Of 10 crystals that contain zirconium, the one whose band gap equals 3.944 eV to within 0.100 eV is to be identified. Calculations are done singly, with AM05 using Elk 10.4.9. The structures used here are those obtained from a relaxation with PBE.

The mean atomic mass is already known for every candidate and is listed below.

| candidate | structure | mean atomic mass (u) |
|---|---|---|
| PbZrO3 | cubic perovskite | 69.28 |
| ZrHfN2 | P-6m2 | 74.43 |
| ZrO2 | P4_2/nmc | 41.07 |
| ZrS2 | P4_2/nmc | 51.78 |
| ZrSnTe | P4/nmm | 112.51 |
| ZrHfNb2O8 | Pmm2 | 48.63 |
| ZrSiTe | P4/nmm | 82.30 |
| Zr2NiPtSn2 | R3m | 112.27 |
| BaSrZr2O6 | Fm-3m | 50.34 |
| ZrSe2 | P4_2/nmc | 83.06 |

Earlier results for crystals that contain zirconium show that those with a higher mean atomic mass mostly have a smaller band gap. This trend guides the choice of candidates here. First, Zr2NiPtSn2 was calculated, giving 0.669 eV. As the value is too low, the search moved to a lower mean atomic mass, choosing ZrS2 (51.78 u). The calculation gave 0.751 eV. The value lies below the target. The next calculation was for ZrO2, which has a lower mean atomic mass (41.07 u), and the result was 3.969 eV. The result matches the target of 3.944 eV, so this is the crystal that was looked for. The search took three runs.